## Which crystal to pick among crystals of space group Pmm2 for a target formation energy

Using SevenNet-0 in SevenNet 0.13.0, the formation energy was calculated for one candidate at a time, to find which of 11 crystals of space group Pmm2 reaches -0.4864 eV/atom, within 0.0900 eV/atom.

The mean nearest-neighbour distance of each candidate is known from earlier calculations and listed below.

| candidate | mean nearest-neighbour distance (Å) |
|---|---|
| Al3BAs2P2 | 2.2761 |
| TiSnPb2Se6 | 2.6034 |
| ScTaGe2O6 | 1.9392 |
| ZrHfGe2O6 | 2.0505 |
| NaLaZr2O6 | 2.1488 |
| GaInSbAs | 2.6216 |
| K2In2TeSO2 | 2.4122 |
| ZrGeSn2O8 | 2.0109 |
| FeNi2Pt | 2.5180 |
| NbCr2MoN4 | 2.0635 |
| HfNbPb2O6 | 2.1527 |

Earlier results for crystals of space group Pmm2 show that those with a larger mean nearest-neighbour distance mostly have a higher formation energy. This guides the choice of the next candidate.

1. A first calculation for NaLaZr2O6 yields a formation energy of -3.1303 eV/atom.
2. That is too low, so a crystal with a larger mean nearest-neighbour distance comes next: GaInSbAs, with a mean nearest-neighbour distance of 2.6216 Å. It gives -0.1894 eV/atom.
3. Drawing a straight line through the two most recent results gives a mean nearest-neighbour distance of roughly 2.5739 Å. Among those left, TiSnPb2Se6 (2.6034 Å) is nearest, and its result is -0.5763 eV/atom.

So this is the crystal we were after, and no further candidates need checking.